## Dependence of the in-plane stress of WMoTeS3 (P3m1) on biaxial strain in the (0001) plane

Calculations with PET-OMat-S+D3(BJ) in UPET 0.3.1 are used to find the biaxial strain in the (0001) plane at which WMoTeS3 (P3m1) has an in-plane stress of -6.75 GPa, within 0.70 GPa. The available settings are limited to -3, -1.5, +1.5 and +3 %.

The search is started at -1.5 %, where -3.55 GPa is obtained. Because more stretching needs more tensile stress, and the value so far is too high, the search was moved to -3 %. A value of -7.18 GPa was found.

With this, -6.75 GPa is reached within the tolerance, and no further setting is tried. Interpolation between the runs places exactly -6.75 GPa at about -2.82 %.